### Finding the biaxial strain in the (001) plane that gives Ga3AlN4 (Cm) a chosen mean nearest-neighbour distance

The goal here is to find the biaxial strain in the (001) plane at which Ga3AlN4 (Cm) has a mean nearest-neighbour distance of 1.947 Å, within 0.001 Å. We answer this with PBE, using CP2K. You may choose only among -1, 0, +1 and +2 %, since no other settings can be run.

As a starting point, we take 0 %. The result is 1.940 Å.

We know that stretching a crystal usually moves its atoms apart. With the current value too low, this points to +1 % as the next setting, which gives 1.947 Å. That is close enough to 1.947 Å, and no further runs are needed.